The question is which of 14 crystals of three elements reaches a shear modulus of 58 GPa, within 3 GPa. Candidates are calculated one after another using PBEsol in VASP. Known mean nearest-neighbour distance of the candidates, taken from earlier calculations:

<table>
<tr><th>candidate</th><th>mean nearest-neighbour distance (Å)</th></tr>
<tr><td>Al4Sb3As (Cm)</td><td>2.57</td></tr>
<tr><td>Cr3InN (Pm-3m)</td><td>2.10</td></tr>
<tr><td>Cd2HgTe3 (I-4m2)</td><td>2.81</td></tr>
<tr><td>Hf2AlN (R-3m)</td><td>2.40</td></tr>
<tr><td>Mg3Te2Se (I-4m2)</td><td>2.69</td></tr>
<tr><td>Mg2ZnN2 (I4/mmm)</td><td>1.96</td></tr>
<tr><td>Hf2Ni3S2 (R-3m)</td><td>2.34</td></tr>
<tr><td>Cd3Te2S (I-4m2)</td><td>2.68</td></tr>
<tr><td>K3Cu3As2 (R-3m)</td><td>2.74</td></tr>
<tr><td>Ba3PbTe4 (Pm-3m)</td><td>3.42</td></tr>
<tr><td>AlAsO4 (I-4)</td><td>1.71</td></tr>
<tr><td>Li2NiH4 (I4/mmm)</td><td>1.68</td></tr>
<tr><td>Cd2TeSe (Cm)</td><td>2.69</td></tr>
<tr><td>NbCu3Te4 (I-42m)</td><td>2.56</td></tr>
</table>

Earlier results for crystals of three elements show that those with a larger mean nearest-neighbour distance mostly have a lower shear modulus. This guides the choice.

Starting with Cr3InN: 125 GPa. The value lies above the target. A larger mean nearest-neighbour distance is called for, and Cd2HgTe3, at 2.81 Å, gives 14 GPa. Following a straight line through the last two results, a mean nearest-neighbour distance of about 2.53 Å should fit. NbCu3Te4, with 2.56 Å, is the nearest remaining and gives 9 GPa. The result for NbCu3Te4 moved away from the target, against the rule of thumb, so the mean nearest-neighbour distance is not all that counts. The search goes on. To raise the result, the next crystal has a smaller mean nearest-neighbour distance: Hf2Ni3S2, at 2.34 Å. Its calculation gives 59 GPa. That matches the target of 58 GPa within the tolerance. Search done after four runs.